### Target band gap search in crystals that contain sulfur

Sought here is a crystal among 13 crystals that contain sulfur with a band gap of 4.220 eV, within 0.200 eV. Values come from G0W0@PBEsol in VASP 6.6.1, one candidate at a time. Geometries come from an earlier relaxation with PBEsol.

The table below lists the mean atomic mass of each candidate, which is already known.

```
candidate,structure,mean atomic mass (u)
SrZrSO2,P4/mmm,49
GaBSO2,Ima2,29
VCu3S4,P-43m,46
ZnBeS2,P-4m2,35
CaMgSO,R3m,28
Li3SbTe3S,R3m,70
ScTlSeS,P2/m,90
BaCSNCl,P2_1/m,46
Ga2Tl2TeSe2S,Fmm2,108
Sr4SeS3,Pm-3m,66
BeS,wurtzite,21
Li2YBiS4,C2/m,55
NaNbSO2,P4/mmm,36
```

The choice is guided by earlier results for crystals that contain sulfur: where the mean atomic mass is higher, the band gap is mostly smaller.

1. With BeS as the starting point, the result is 4.979 eV.
2. Too high. Turning to a higher mean atomic mass, the next candidate is ZnBeS2 (35 u), which gives 4.240 eV.

This crystal is the one sought, matching 4.220 eV. The search ends after two runs.